## Finding the pressure at which TaVO4 (Cmmm) reaches the wanted lattice parameter a

I wanted to find the pressure at which TaVO4 (Cmmm) has a lattice parameter a of 6.544 Å (tolerance 0.009 Å), so I ran MACE with MACE-MPA-0 at several settings. Runs are possible only at 0, 5, 10, 15 and 20 GPa.

I began with 20 GPa, which gave 6.419 Å.

The value so far was too low. Since pressure usually shortens the lattice parameters, I knew which side to go to, and the next run at 10 GPa gave 6.502 Å.

The last two runs, joined by a straight line, point to about 4.9 GPa. I went with 5 GPa, the closest I could do, which gave 6.549 Å.

This meets the target of 6.544 Å within the tolerance, and I ended the search after three runs.